Which of 8 crystals of space group P6_3mc has a lattice parameter a of 3.29 Å, to within 0.04 Å? We calculate the lattice parameter a with PBE+D3 in VASP 6.6.1, one candidate at a time.

The table below lists the mean atomic mass of each candidate, which is already known.

| candidate | mean atomic mass (u) |
|---|---|
| SiC | 20.05 |
| ZnS | 48.72 |
| CdS | 72.23 |
| LiAlPI | 47.95 |
| MgZn2O3 | 33.84 |
| BiTeCl | 124.01 |
| GaInSe2 | 85.62 |
| GaInS2 | 62.17 |

For crystals of space group P6_3mc, earlier results suggest that mean atomic mass and lattice parameter a mostly rise together. A candidate with a higher mean atomic mass is therefore likely to have a larger lattice parameter a, and we choose accordingly.

Our first candidate, GaInS2, has a lattice parameter a of 3.74 Å. Too high, then, and so the next candidate should have a lower mean atomic mass. We take MgZn2O3 (33.84 u) and find 3.28 Å. This is the crystal we were looking for, and the search ends here after two runs.